The task: find, among 8 sheets that contain magnesium, a crystal whose electron affinity comes within 0.07 eV of 2.27 eV. The unnamed code computes one candidate after the other with PBE+D3(BJ).

Each candidate's band gap comes from earlier calculations and appears in the table below.

```
candidate                     form  band gap (eV)
MgCdCl4               single layer           4.23
MgZnH4O4                  3 layers           2.58
MgCl2      turned 180°, Cl over Cl           5.94
MgSbSe3                   3 layers           0.93
MgCdI4                    2 layers           2.30
MgSn2O3               single layer           2.15
MgAl2H8               single layer           4.68
MgAu2SiS4             single layer           1.87
```

Earlier results for sheets that contain magnesium show that those with a larger band gap mostly have a smaller electron affinity. This trend guides the choice of candidates.

The first candidate is MgAu2SiS4, and its electron affinity comes out at 3.42 eV.

To bring the value down, we try MgCdCl4, with a band gap of 4.23 eV, which is larger. It returns 3.70 eV.

The value for MgCdCl4 moves the wrong way. Other factors besides the band gap are at work, so we keep searching. Since the value lies above the target, we choose MgCl2 for its larger band gap, 5.94 eV. Its result is 2.30 eV.

This is the crystal the search is after, found after three runs.